# Screening of films with (110) faces for a target value of electron affinity

Among 11 films with (110) faces, a crystal with an electron affinity of 3.684 eV ± 0.080 eV is sought. Candidates are calculated one after another using GPAW 26.7.0 with local orbitals at the PBE level.

Earlier calculations provide the band gap for every candidate, as shown below.

<table>
<tr><th>candidate</th><th>crystal structure</th><th>film</th><th>band gap (eV)</th></tr>
<tr><td>ScPO4(110)</td><td>I4_1/amd</td><td>9.4 Å</td><td>3.9</td></tr>
<tr><td>LiCuH2(110)</td><td>I-42d</td><td>9.0 Å</td><td>1.7</td></tr>
<tr><td>InCuSe2(110)</td><td>I-42d</td><td>8.3 Å</td><td>0.6</td></tr>
<tr><td>CuInS2(110)</td><td>I-42d</td><td>7.9 Å</td><td>0.7</td></tr>
<tr><td>Pb2ClOF(110)</td><td>Cmme</td><td>5.3 Å</td><td>3.0</td></tr>
<tr><td>SiO2(110)</td><td>I-4</td><td>12.5 Å</td><td>4.2</td></tr>
<tr><td>ZnSnSb2(110)</td><td>I-42d</td><td>9.0 Å</td><td>0.2</td></tr>
<tr><td>GaSb(110)</td><td>zinc blende</td><td>4.4 Å</td><td>1.0</td></tr>
<tr><td>SnPb3Te3Se(110)</td><td>P4/mmm</td><td>12.9 Å</td><td>0.6</td></tr>
<tr><td>SiC(110)</td><td>zinc blende</td><td>4.7 Å, H-capped</td><td>2.8</td></tr>
<tr><td>TiSnS4(110)</td><td>Imma</td><td>7.6 Å</td><td>0.6</td></tr>
</table>

In earlier results for films with (110) faces, the band gap and the electron affinity mostly move in opposite directions: a larger band gap goes with a smaller electron affinity. This trend is used in selecting the next candidate.

TiSnS4(110) was calculated first and yielded 5.552 eV. Since the value was above the target, Pb2ClOF(110) was tried next, with a larger band gap of 3.0 eV. The result was 2.303 eV. A linear estimate from the last two points places the target near a band gap of 2.0 eV. The closest remaining candidate is LiCuH2(110), at 1.7 eV, which yielded 2.294 eV. The value obtained for LiCuH2(110) runs counter to the rule of thumb, indicating that the band gap is not all that matters. The search is therefore continued. As the last result is too low, CuInS2(110), with a smaller band gap (0.7 eV), was calculated next and gave 4.256 eV. Joining the last two results by a straight line, the target corresponds to a band gap of approximately 1.0 eV. The calculation for GaSb(110), the nearest remaining candidate at 1.0 eV, gave 3.651 eV. With this result inside the tolerance, the search among the crystals was concluded after five runs.